The question addressed is which strain along [11-20] under uniaxial stress brings the density of WMoSe2S2 (P3m1) to 7.73 g/cm³, within 0.01 g/cm³. Answers are obtained from GFN1-xTB calculations carried out in tblite 0.8.0. Calculations are available only at the following settings: -2, -1, 0, +1 and +2 %.

At +2 %, the initial calculation yields 7.52 g/cm³. So far the value is too low. It is known that stretching a crystal usually lowers its density. The search therefore moves to 0 %, and the result is 7.62 g/cm³.

Drawing a straight line through the two most recent points, one expects the target at roughly -2.2 %. The run at -2 %, the nearest available setting, gives 7.73 g/cm³. With 7.73 g/cm³ at -2 %, the target of 7.73 g/cm³ is met. The search required three runs.